### A search of crystals that contain tungsten for a given Debye temperature

The task is to find, among 12 crystals that contain tungsten, one with a Debye temperature of 420 K ± 10 K. Candidates are calculated one after another with PET-MAD-S 1.6 in UPET 0.3.1.

The table gives the known mean atomic mass of all candidates.

| candidate | structure | mean atomic mass (u) |
|---|---|---|
| Nb3W2 | Fmmm | 129.3 |
| WSi3C4 | P3m1 | 39.5 |
| TaW2N3 | R32 | 98.4 |
| Ta2WCN2 | P3m1 | 97.6 |
| Nb3Al2W3 | Pmm2 | 110.5 |
| TaW2Mo2 | Cm | 148.1 |
| WMoC | P2_12_12 | 97.3 |
| WO3 | ReO3 type | 58.0 |
| WS3 | P6/mmm | 70.0 |
| NbWSi2Ge2 | C2/m | 79.7 |
| TiWO5 | Pmn2_1 | 44.5 |
| ZrWSe4 | Pc | 98.5 |

For crystals that contain tungsten, earlier results suggest that the mean atomic mass and the Debye temperature mostly move in opposite directions. Candidates with a higher mean atomic mass are therefore expected to have a lower Debye temperature.

The first candidate is WS3, with a Debye temperature of 337 K. The value is too low, so the search turns to a lower mean atomic mass: TiWO5, at 44.5 u, gives 427 K. The result matches the target of 420 K within the tolerance, and this crystal is the one sought. The search ends after two runs.